The transverse strain of Ta2Mo2CN3 (P3m1) depends on the strain along [0001] under uniaxial stress. Target: 0.425 %, tolerance 0.040 %. Each run is a PET-MAD-S 1.6 calculation in UPET. Runs are possible at -1, -0.5, +0.5 and +1 % only.

At +1 %, the first calculation gives -0.433 %. It is known that a crystal that is stretched in one direction usually shrinks across it. The value is too low, so -0.5 % is the next setting. It gives 0.199 %.

By a straight line through the last two results, the target lies at about -1.04 %. Closest setting: -1 %. It gives 0.429 %. That meets the target of 0.425 % within the tolerance. No further runs are needed.